## Share of Te replaced by Se as a handle on the density of NaSc2AgTe4 (P4/mmm)

For NaSc2AgTe4 (P4/mmm), we want the share of Te replaced by Se that gives a density of 5.474 g/cm³ within 0.020 g/cm³. Calculations with r2SCAN in the unnamed code settle this. The set of possible settings is limited to 0, 25, 50, 75 and 100 %.

We start at 75 % and obtain 5.343 g/cm³. The result lies too low. A single run shows no direction, so we add one at 25 %, giving 5.580 g/cm³. A straight line through the two latest results hits the target at about 47 %. The closest setting is 50 %, with a result of 5.480 g/cm³. That is close enough to the target of 5.474 g/cm³, and the search stops.